We require the pressure that brings the volume per atom of Na2YAuCl6 (Fm-3m) to 27.12 Å³ (tolerance 0.20 Å³). Runs were made with UPET at the PET-OMat-S level. The settings that can be calculated are 0, 2, 4 and 6 GPa. Values in between cannot be run.

At 0 GPa the result is 30.21 Å³. The result stands too high, and pressure lowers the volume per atom. On that basis 4 GPa is chosen next and gives 27.03 Å³. This is within tolerance of the target, so the search ends after two runs.